### Crystals that contain silicon screened for a target maximum zone-centre phonon frequency without LO shift

Using VASP with PBEsol, the maximum zone-centre phonon frequency without LO shift was computed candidate by candidate to find which of 11 crystals that contain silicon comes to 464.31 cm⁻¹ within 20.00 cm⁻¹. For reference, the table below lists the mean nearest-neighbour distance of all candidates, taken from earlier calculations.

```
candidate          mean nearest-neighbour distance (Å)
Pd2Si (Pnma)                                    2.3844
IrRuSiGe (P4mm)                                 2.5383
Si3SnO8 (C2/m)                                  1.8077
PdSi (P2_13)                                    2.5570
LaNi2Si2 (I4/mmm)                               2.4874
TiSiO4 (P2_1/c)                                 1.8015
ZrCo2Si2 (I4/mmm)                               2.3502
MnCoOsSi (F-43m)                                2.4932
Ti2SiGe (P2/m)                                  2.6015
Si3N4 (Fd-3m)                                   1.8066
Pd2SiGe (P2_1)                                  2.4800
```

Since, for crystals that contain silicon, a larger mean nearest-neighbour distance has mostly been found together with a lower maximum zone-centre phonon frequency without LO shift, this trend served as a guide for the choice.

First in line is Pd2SiGe, yielding 329.67 cm⁻¹.

Below target. Next is ZrCo2Si2, chosen for its smaller mean nearest-neighbour distance (2.3502 Å), with the result 513.89 cm⁻¹.

Next, Pd2Si is chosen, since its mean nearest-neighbour distance of 2.3844 Å lies nearest to 2.3851 Å, where a straight line through the last two results meets the target. It gives 426.82 cm⁻¹.

At the end of the search, no candidate matched. The results so far, combined with the rule that guided the selection, narrow the expected mean nearest-neighbour distance to values between 2.3502 Å and 2.3844 Å. No candidate left untried falls within these bounds. The closest result, 426.82 cm⁻¹, was obtained for Pd2Si over three runs in total.